At which biaxial strain in the (0001) plane does the volume per atom of Hf2SiC (R-3m) reach 15.358 Å³, within 0.030 Å³? We answer this with PBE calculations in VASP. Keep in mind that runs are possible only at -2, -1, 0, +1 and +2 %.

Our first calculation is at −2 %. It gives 15.301 Å³. The value so far is too low. Since stretching a crystal usually gives it more volume, the next run uses 0 %, which gives 15.626 Å³.

Since the results at −2 % and 0 % are on opposite sides of the target, the next run is at −1 %, in between. It gives 15.461 Å³. The target of 15.358 Å³ falls between the results for −2 % and −1 %, but both miss it by more than the tolerance. Of the two, −2 % is closer, giving 15.301 Å³. Interpolating linearly between them, we would reach 15.358 Å³ at about −1.6 %.